Matching a target mean nearest-neighbour distance among crystals that contain tellurium

The question is which of the 10 crystals that contain tellurium reaches a mean nearest-neighbour distance of 2.638 Å within 0.010 Å. Each candidate gets its own calculation with PBE in VASP. The mean atomic mass of each candidate is listed below. These values are already known.

```
candidate     structure  mean atomic mass (u)
V4AlTe8           F-43m                  96.3
AlAgTe2             R3m                  97.5
GeSnSb2TeSe4         Cm                  97.6
Sb2Te2Se             Pm                 115.5
Fe4Te3Se           Fmm2                  85.6
CsYCdTe2Se         Cmcm                 111.4
GaAuTe2        I4_1/amd                 130.5
ScSbTe3            Immm                 109.9
Cd4TeSe2S            Cm                  95.9
YIn3Te4            I422                 118.0
```

Earlier results on crystals that contain tellurium give a trend. Where the mean atomic mass is higher, the mean nearest-neighbour distance is mostly larger. The choice of candidate follows it.

1. CsYCdTe2Se goes first and gives 2.987 Å.
2. Since this exceeds the target, the search moves to a lower mean atomic mass. Fe4Te3Se has 85.6 u and gives 2.470 Å.
3. By a straight line through the last two results, the target lies near a mean atomic mass of 94.0 u. Cd4TeSe2S comes closest among the rest (95.9 u) and gives 2.654 Å.

The expected range for the mean atomic mass is 85.6 u to 95.9 u. It follows from the results so far and the rule that guided the search. No untried candidate lies inside it. The closest result was Cd4TeSe2S's, at 2.654 Å. The search ends here.